I want the biaxial strain in the (0001) plane that brings the density of Sb2Te2Se (R-3m) to 6.51 g/cm³, within 0.01 g/cm³, and I find it through PBE+D3(BJ) calculations in VASP 6.6.1. Runs are possible at -0.75, 0, +0.75 and +1.5 %, and at no settings outside this list.

The run at 0 % comes first and gives 6.46 g/cm³. The value so far is too low. Since stretching a crystal usually lowers its density, I moved to -0.75 %, which gave 6.51 g/cm³. With that, the target is met and no further runs are needed.